We ask what pressure brings the mean nearest-neighbour distance of CaTiO3 (cubic perovskite) to 2.016 Å, allowing a deviation of 0.002 Å. The answer is sought through calculations with LDA in CP2K. Runs are possible at no settings other than 0, 4, 8, 12 and 16 GPa, so the question can be answered only to within the spacing of this set.

A first calculation at 0 GPa yields 2.062 Å. It is known that pressure usually brings the atoms closer together. With the current value too high, this fixes the side on which the search must continue, and the run with 4 GPa returned 2.050 Å.

A linear estimate from the last two results places the target at about 15.3 GPa, so the next run is made at 16 GPa, the closest setting available, and gives 2.017 Å. That is close enough to 2.016 Å, so no further run is needed.

The runs described above are collected in the following table in the order in which they were carried out.

| pressure (GPa) | mean nearest-neighbour distance (Å) |
|---|---|
| 0 | 2.062 |
| 4 | 2.050 |
| 16 | 2.017 |